Search over biaxial strain in the (111) plane for the minimum direct gap of ZnS (zinc blende)

ZnS (zinc blende): the biaxial strain in the (111) plane that gives a minimum direct gap of 2.383 eV within 0.007 eV is sought. Each run uses MS2 in GPAW. The grid of settings is fixed at -1, -0.5, 0, +0.5 and +1 %, so every run has to use one of these.

At -1 % the result is 2.520 eV. Too high on the first run, which already used an extreme setting. The search can only continue on the opposite side. -0.5 % gives 2.512 eV. Continuing past the last setting, +0.5 % gives 2.441 eV. Drawing a line through the last two results gives about +1.32 %. At +1 % the result is 2.383 eV. This is within tolerance of the target, so the search ends.